**Tuning the volume per atom of GaInSeS (P-6m2) by strain along [0001] under uniaxial stress**

Aim: find the strain along [0001] under uniaxial stress at which GaInSeS (P-6m2) has a volume per atom of 25.110 Å³ (tolerance 0.030 Å³). Method: PBE+D3(BJ), run in VASP. Possible settings for the runs: -3, -2, -1 and 0 % only.

First run at 0 %: 25.304 Å³. As the value is too high and stretching a crystal usually gives it more volume, the search moves to -2 %. This gives 24.929 Å³. A straight line through the last two runs reaches the target at about -1.0 %. Nearest available setting is -1 %, which gives 25.111 Å³. This meets the target. Setting -1 %, result 25.111 Å³, after three runs.

Summary of the runs above, earliest first.

| strain (%) | volume per atom (Å³) |
|---|---|
| 0 | 25.304 |
| -2 | 24.929 |
| -1 | 25.111 |